Calculations with r2SCAN in the unnamed plane-wave code are used to determine the strain along [1-100] under uniaxial stress at which the mean nearest-neighbour distance of ZrAl4C4 (P-3m1) equals 2.0424 Å, within 0.0003 Å. Runs can be performed at -2, -1, 0, +1 and +2 %, and at no other setting.

Run 1 is made at 0 % and gives 2.0408 Å. It is known that stretching a crystal usually moves its atoms apart. As the value was too low, the search moved to +2 %, and the result was 2.0422 Å. This meets the target within the tolerance. In total, two runs were needed.